# Finding the pressure that gives NiPtSi (half-Heusler) its target lattice parameter a

For NiPtSi (half-Heusler), we are looking for the pressure that gives a lattice parameter a of 5.46 Å within 0.01 Å. Each run is an LDA calculation in Quantum ESPRESSO 7.5. The available settings are 0, 2.5, 5 and 10 GPa, and nothing in between can be run.

At 0 GPa, the starting point, the result is 5.50 Å.

So far the result is too high. Since pressure usually shortens the lattice parameters, we moved to 5 GPa next, and that gave 5.46 Å. This meets the target of 5.46 Å within the tolerance, and the search is finished.